Target: a longitudinal speed of sound of 4.6 km/s, within 0.1 km/s, for one of 9 crystals that contain nickel. Calculations are done one at a time with EAM in LAMMPS. Candidates with their known mean atomic mass:

```
candidate	structure	mean atomic mass (u)
Fe9Ni	P-6m2	56.13
Al4Ni3	C2/m	40.57
Al2Co3Ni2Cu3	Pm	53.88
Fe2NiCu4Pt	Amm2	77.46
Ni2Mo	P6_3/mmc	71.11
Fe2CoNi2Pd3	Amm2	75.91
Fe2NiPt5	I4/mmm	143.22
Fe2Ni4PdPt	Pmmm	81.00
Fe2Co3Ni3	P4mm	58.07
```

Choice of candidate uses a trend from earlier results: among crystals that contain nickel, those with a higher mean atomic mass mostly have a lower longitudinal speed of sound.

1. Beginning with Fe2Co3Ni3 gives 5.3 km/s.
2. Since the value is too high, a crystal with a higher mean atomic mass is chosen next. This is Fe2Ni4PdPt, with 81.00 u, and it gives 4.6 km/s.

Close enough to 4.6 km/s, so this crystal is the answer. Stopped after two runs.